The target is a minimum direct gap of 1.48 eV ± 0.07 eV. Among 8 crystals of space group P-43m, candidates are calculated one by one using B3PW91 (PySCF 2.15.1). Geometries were taken from a preceding PBEsol relaxation.

The following table lists the known mean atomic mass of each candidate.

| candidate | mean atomic mass (u) |
|---|---|
| Si3Ge4Sn | 62 |
| Si3Sn5 | 85 |
| Si3Ge5 | 56 |
| Si3C5 | 18 |
| AlB3P4 | 23 |
| Al4AsP3 | 34 |
| In4As3P | 89 |
| Al4Sb3As | 69 |

For crystals of space group P-43m, a smaller minimum direct gap is mostly found together with a higher mean atomic mass, according to earlier results. Candidates are chosen accordingly. The first calculation, for AlB3P4, yields 2.28 eV. The next candidate, Si3Ge5, has a higher mean atomic mass of 56 u, chosen because the last result was too high. Its result is 1.52 eV. As this result lies within tolerance of the target value, this crystal is the one sought.